For AlCuI4 (single layer), the biaxial strain in its plane is sought at which the ionisation energy equals 5.643 eV within 0.005 eV. All runs use HSE03 in VASP. The geometries used here come from an earlier relaxation with PBE. Calculations are available only at the following settings: -0.5, 0, +0.5 and +1 %.

Starting at 0 % yields 5.587 eV. The result falls short of the target. To find the direction, a second run follows at +1 % and yields 5.646 eV. Here the result is close enough to 5.643 eV to fall within the tolerance, which ends the search.